## Picking one of the crystals of space group I-4m2 by its maximum zone-centre phonon frequency without LO shift

Which of 14 crystals of space group I-4m2 has a maximum zone-centre phonon frequency without LO shift of 227 cm⁻¹, within 30 cm⁻¹? To find out, I calculated the maximum zone-centre phonon frequency without LO shift for one candidate at a time. I used MACE-MPA-0 in MACE 0.3.16.

The next table shows one value per candidate. It is the mean nearest-neighbour distance, taken from earlier calculations.

<table>
<tr><th>candidate</th><th>mean nearest-neighbour distance (Å)</th></tr>
<tr><td>Al5SbAs2P2</td><td>2.44</td></tr>
<tr><td>BaNiCuP2</td><td>2.51</td></tr>
<tr><td>TiAg2PbO4</td><td>2.15</td></tr>
<tr><td>YGa2InN4</td><td>2.07</td></tr>
<tr><td>HfSi2SnO8</td><td>1.72</td></tr>
<tr><td>GaIn2As2P</td><td>2.55</td></tr>
<tr><td>Ta2Mo2CN</td><td>2.07</td></tr>
<tr><td>ZrSi2Ge3</td><td>2.45</td></tr>
<tr><td>CrMoPb2O8</td><td>1.89</td></tr>
<tr><td>Ga2InAs2P</td><td>2.48</td></tr>
<tr><td>GeP2Se4</td><td>2.57</td></tr>
<tr><td>LaGdSi4</td><td>2.61</td></tr>
<tr><td>RbMg2AsSe</td><td>2.69</td></tr>
<tr><td>Cd4TeSeS2</td><td>2.74</td></tr>
</table>

We use a trend to guide the search. For crystals of space group I-4m2, earlier results link a larger mean nearest-neighbour distance to a lower maximum zone-centre phonon frequency without LO shift in most cases.

The search begins with CrMoPb2O8. Its maximum zone-centre phonon frequency without LO shift is 874 cm⁻¹. This is too high. The next choice is Cd4TeSeS2, which has a larger mean nearest-neighbour distance of 2.74 Å. Its result is 233 cm⁻¹. The target of 227 cm⁻¹ is met within the tolerance. The search over crystals took two runs.